## Finding the share of S replaced by Se that gives TaS2 (single layer) a chosen mean nearest-neighbour distance

We want the share of S replaced by Se that brings the mean nearest-neighbour distance of TaS2 (single layer) to 2.51 Å. A deviation of up to 0.01 Å is accepted. The runs use PBEsol, in SIESTA 5.4.2. Calculations can be run at 0, 16.7, 50, 83.3 and 100 %, and at no other setting.

Run one, at 83.3 %, returns 2.54 Å.
That is too high. One run cannot show which way to go, so we try a second setting, at 50 %. It gives 2.51 Å.
The result falls within the tolerance. No further runs are needed.